The band gap of InBN2 (P-4m2) is to be brought to 0.783 eV, within 0.002 eV, by choice of the biaxial strain in the (110) plane. Runs at several settings are calculated with PBEsol in Quantum ESPRESSO 7.5. Only the settings -1, -0.5, 0, +0.5 and +1 % can be used for the runs.

First, 0 % is tried. This gives 0.778 eV. The value is too low. Since the direction is not yet known, -0.5 % is tried next, and 0.790 eV is obtained. Since no setting lies between -0.5 % and 0 %, and neither of their results is within the tolerance of the target, the search stops here. The target of 0.783 eV is bracketed by the two results. The closest result is 0.778 eV, at 0 %, and a straight-line estimate gives about -0.21 % for 0.783 eV.